Screening crystals that contain oxygen for a target Fermi velocity

The goal is a Fermi velocity of 6.5 ×10⁵ m/s, within 0.2 ×10⁵ m/s. We test 8 crystals that contain oxygen one by one, using AM05 in SIESTA. The crystal structures were relaxed with r2SCAN beforehand.

For each candidate, the known mean atomic mass is given below.

| candidate | structure | mean atomic mass (u) |
|---|---|---|
| CuPdO2 | R-3m | 50.5 |
| SrAgO2 | P4/mmm | 56.9 |
| CoPdO2 | R-3m | 49.3 |
| ZnPdO2 | R-3m | 50.9 |
| MnPdO2 | R-3m | 48.3 |
| VGaO2 | R-3m | 38.2 |
| FePdO2 | R-3m | 48.6 |
| SrLiO2 | P4/mmm | 31.6 |

For crystals that contain oxygen, mean atomic mass and Fermi velocity mostly rise together in earlier results. A higher mean atomic mass therefore suggests a higher Fermi velocity. The first candidate is VGaO2. Its Fermi velocity comes out at 3.0 ×10⁵ m/s. Since the value is too low, we try CuPdO2. Its mean atomic mass of 50.5 u is higher. The result is 3.1 ×10⁵ m/s. Since this is too low, a crystal with a higher mean atomic mass is taken next: SrAgO2, with a mean atomic mass of 56.9 u, which gives 8.0 ×10⁵ m/s. Too high, so a crystal with a lower mean atomic mass is tried: ZnPdO2, at 50.9 u, which gives 3.8 ×10⁵ m/s. We report a negative result. Based on the data and the selection rule, the sought crystal should have a mean atomic mass from 50.9 u to 56.9 u. The remaining candidates all lie outside this interval. SrAgO2 came closest, with 8.0 ×10⁵ m/s.